# Finding the biaxial strain in the (0001) plane that gives Si5PbC6 (P3m1) a set volume per atom

Using VASP with PBE, we change the biaxial strain in the (0001) plane for Si5PbC6 (P3m1) until its volume per atom lies within 0.1 Å³ of 11.4 Å³. Runs can be done only at -3.6, -2.4, -1.2 and 0 %.

We start at 0 % and obtain 11.7 Å³. The current result is too high. Because stretching a crystal usually gives it more volume, the step goes to −2.4 %. It gives 11.2 Å³. A straight line through the last two results points to roughly −1.4 %. We take −1.2 %, the nearest setting available, and get 11.4 Å³. That meets the target 11.4 Å³ within the tolerance. Search complete after three runs.